**Which biaxial strain in the (001) plane brings the density of CdTe (zinc blende) to its target value**

We have been determining, by calculation with PET-MAD-S 1.6 in UPET 0.3.1, which biaxial strain in the (001) plane gives CdTe (zinc blende) a density of 5.60 g/cm³ to within 0.01 g/cm³. Our runs are restricted to -2, -1, 0, +1 and +2 %, which means any answer must come from among these points.

The search opened with a run at 0 %, which gave 5.66 g/cm³. The value obtained so far was too high, and since stretching a crystal usually lowers its density, the search moved to +1 %, which gave 5.63 g/cm³.

From a linear estimate based on the last two runs we expected the target at about +2.0 %, so we ran at +2 %, the closest setting available, and obtained 5.60 g/cm³. That is close enough to the target of 5.60 g/cm³, and no further runs were needed.

The following table gathers the runs covered so far and keeps them in the order in which they were done.

```
strain (%)  density (g/cm³)
0                      5.66
1                      5.63
2                      5.60
```